**Target maximum zone-centre phonon frequency without LO shift among crystals that contain cadmium**

The aim was to find which of 10 crystals that contain cadmium had a maximum zone-centre phonon frequency without LO shift of 227.9 cm⁻¹, within 4.0 cm⁻¹. The maximum zone-centre phonon frequency without LO shift was calculated for one candidate at a time with r2SCAN in VASP 6.6.1. Values of the mean nearest-neighbour distance from earlier calculations are given below for all candidates.

| candidate | structure | mean nearest-neighbour distance (Å) |
|---|---|---|
| Cd3Se2S | I-4m2 | 2.6073 |
| CdSnAs2 | I-42d | 2.6344 |
| Cd2Pt | antifluorite | 2.7692 |
| CdCN2 | R-3m | 1.5173 |
| CdHg3Te3S | Pmm2 | 2.7120 |
| CdAg2SnTe4 | I-42m | 2.7905 |
| Cd2TeSe | R3m | 2.7044 |
| Cd5Te3Se2 | I-4m2 | 2.7428 |
| CdO | rock salt | 2.3622 |
| MnCdSe2 | R3m | 2.5755 |

Earlier results for crystals that contain cadmium showed that those with a larger mean nearest-neighbour distance mostly had a lower maximum zone-centre phonon frequency without LO shift. This guided the choice of candidates.

1. The calculation for Cd2Pt, taken first, gave 136.4 cm⁻¹.
2. The result was too low. Next came CdHg3Te3S, with a smaller mean nearest-neighbour distance of 2.7120 Å, which gave 227.6 cm⁻¹.

This one fell within the tolerance and was taken as the result of the search for 227.9 cm⁻¹.